## The formation energy across crystals of space group R3m: a search for a set value

Among 15 crystals of space group R3m, one with a formation energy of -0.7180 eV/atom to within 0.0800 eV/atom is sought. Candidates are calculated one after another, using PBE in CP2K. Values of mean nearest-neighbour distance for the candidates, as obtained in earlier calculations, are collected below.

```json
[
  {"candidate": "Al2Ga2AsN3", "mean nearest-neighbour distance (Å)": 2.02},
  {"candidate": "Al2In5As3P4", "mean nearest-neighbour distance (Å)": 2.54},
  {"candidate": "GaAuTeS", "mean nearest-neighbour distance (Å)": 2.44},
  {"candidate": "Al4SbAsP2", "mean nearest-neighbour distance (Å)": 2.44},
  {"candidate": "Al2In5Sb7", "mean nearest-neighbour distance (Å)": 2.81},
  {"candidate": "Hg7Te5Se2", "mean nearest-neighbour distance (Å)": 2.82},
  {"candidate": "HfTi2Ta2N5", "mean nearest-neighbour distance (Å)": 2.18},
  {"candidate": "Y2PdPtBi2", "mean nearest-neighbour distance (Å)": 2.91},
  {"candidate": "YAlO3", "mean nearest-neighbour distance (Å)": 1.94},
  {"candidate": "Zr2Ta2SiC3", "mean nearest-neighbour distance (Å)": 2.31},
  {"candidate": "CaScAgN2", "mean nearest-neighbour distance (Å)": 2.24},
  {"candidate": "HfVCN", "mean nearest-neighbour distance (Å)": 2.15},
  {"candidate": "ScZnInO4", "mean nearest-neighbour distance (Å)": 2.06},
  {"candidate": "Cd7Te5Se2", "mean nearest-neighbour distance (Å)": 2.79},
  {"candidate": "Zn3Cd2SeS4", "mean nearest-neighbour distance (Å)": 2.43}
]
```

Among crystals of space group R3m, a larger mean nearest-neighbour distance has in earlier results mostly gone with a higher formation energy, and the choice is made accordingly.

Starting with HfTi2Ta2N5, the calculated formation energy is -1.4942 eV/atom. With the value too low, the next choice is GaAuTeS, whose mean nearest-neighbour distance of 2.44 Å is larger. The calculation gives -0.2937 eV/atom. Joining the two latest results by a straight line gives a mean nearest-neighbour distance of roughly 2.35 Å for the target. Among those left, Zr2Ta2SiC3, with 2.31 Å, lies nearest. Its result is -0.7198 eV/atom. With this result the target of -0.7180 eV/atom is met within the tolerance, and the search among the crystals ends here.